We want to find the strain along [100] under uniaxial stress at which In5SbP4 (I-4m2) has a density of 5.002 g/cm³, to within 0.004 g/cm³. The calculations are done with PBEsol in VASP. For this question, only the settings -2, -1, 0, +1 and +2 % are open to us in the runs.

The starting point is 0 %, with a result of 5.026 g/cm³.
Known from physics: stretching a crystal usually lowers its density. With the current value too high, the search moves to +2 % and obtains 4.984 g/cm³.
A straight line through the last two runs reaches the target at about +1.1 %. The nearest available setting is +1 %, which gives 5.004 g/cm³.
With this, the target of 5.002 g/cm³ is met within the tolerance, and the search stops.